For HfTi2SiO8 (Pmmm), the pressure is varied until the volume per atom lies within 0.010 Å³ of 10.465 Å³. The volume per atom at each setting is calculated with LAK in VASP 6.6.1. Runs are available only at 0, 2.5, 5 and 7.5 GPa.

The first run, at 7.5 GPa, gives 10.262 Å³. Because pressure lowers the volume per atom, a value that is too low calls for a move toward 5 GPa. That run gives 10.358 Å³. A linear estimate from the last two runs puts the target near 2.2 GPa. The closest setting available is 2.5 GPa, and it yields 10.459 Å³. The search is complete after three runs, since this value is within the tolerance.